Worked exercise: using HSE06@PBE in GPAW, determine the biaxial strain in the (010) plane for which the minimum direct gap of Ga2O3 (C2/m) equals 3.68 eV to within 0.02 eV. The crystal structures had been relaxed beforehand with PBEsol. The calculations can be carried out only at the following settings: 0, +1, +2 and +3 %.

The opening run is made at +2 %, and it returns 3.81 eV. Since the result is too high and its trend is not yet known, a second calculation is carried out at +1 %, giving 3.92 eV.

A straight line through the last two runs reaches the target at about +3.2 %. The nearest available setting is +3 %, which gives 3.69 eV. This lies within the tolerance, so we are finished after three runs.